Among 10 crystals that contain mercury, we look for a transverse speed of sound of 1.458 km/s within 0.040 km/s, computing each candidate with PBE in the unnamed plane-wave code. The following table gives the known mean atomic mass of each candidate:

```
candidate          structure  mean atomic mass (u)
GaInHgTe4                I-4                127.93
HgReO3      cubic perovskite                 86.96
ZnHg2Te3                  C2                141.56
Ga2HgS4                  I-4                 66.90
Ga2HgTe4                 I-4                121.49
CdHg2Se3                P3m1                125.08
ZnCd2HgSe4                Cm                100.83
Be3HgO4                I-42m                 36.45
Ga2HgSe4                 I-4                 93.70
ZnHg2S3                 Imm2                 93.79
```

Among crystals that contain mercury, a higher mean atomic mass has mostly gone together with a lower transverse speed of sound in earlier results, and the search makes use of this.

The first candidate is HgReO3, and its transverse speed of sound comes out as 2.430 km/s. To lower the result, we pick ZnHg2Te3, whose mean atomic mass is higher at 141.56 u. The calculation gives 1.196 km/s. Drawing a straight line through the last two results, we expect the target at a mean atomic mass of about 129.97 u. The nearest candidate left is GaInHgTe4 (127.93 u), which yields 1.472 km/s. This crystal matches the target of 1.458 km/s, and the search stops after three runs.